## Finding the share of Nb replaced by Ta at which Nb (bcc) reaches a given lattice parameter a

The aim was to find the share of Nb replaced by Ta at which the lattice parameter a of Nb (bcc) reached 3.3136 Å, within 0.0007 Å. Calculations with PBE in GPAW were used to answer this. Only the settings 0, 25, 50, 75 and 100 % were available for the runs.

The search began at 0 %, which gave 3.3055 Å.
A value that was too low came from the first run, which had used the setting at the end of the range. The search therefore continued with 25 % on the only side left, and this run gave 3.3089 Å.
From the last two runs, a linear estimate placed the target near 60 %. The nearest available setting, 50 %, gave 3.3120 Å.
Since the last step had not gone far enough, the next run went on to 100 %. It gave 3.3200 Å.
Since the target fell between the values at 50 % and 100 %, 75 % was chosen next. It gave 3.3157 Å.
The search ended without a setting that met the tolerance. The target of 3.3136 Å lay between the results for the neighbouring settings 50 % and 75 %, but neither was close enough. The closer of the two was 50 %, with 3.3120 Å. A straight line between the two results reached the target at about 61 %.